The aim is an effective hole mass of 0.44 mₑ (tolerance 0.01 mₑ) for Ga2In2Se3S (P3m1), to be reached by adjusting the biaxial strain in the (0001) plane. All runs are carried out with GPAW at the r2SCAN+D3(BJ) level. No settings other than -2, -1, 0, +1 and +2 % are available for runs.

The first run, at 0 %, gives 0.37 mₑ. Too low a value is obtained, and with one run alone the direction cannot be judged. A second run at +1 % gives 0.34 mₑ. A straight line through the last two runs reaches the target at about -2.3 %. The nearest available setting, -2 %, gives 0.47 mₑ. From a straight line through the two latest points, the target is expected at about -1.3 %. A run at -1 %, the nearest possible setting, gives 0.44 mₑ. The tolerance is met, and no further runs are needed. In all, four runs were made.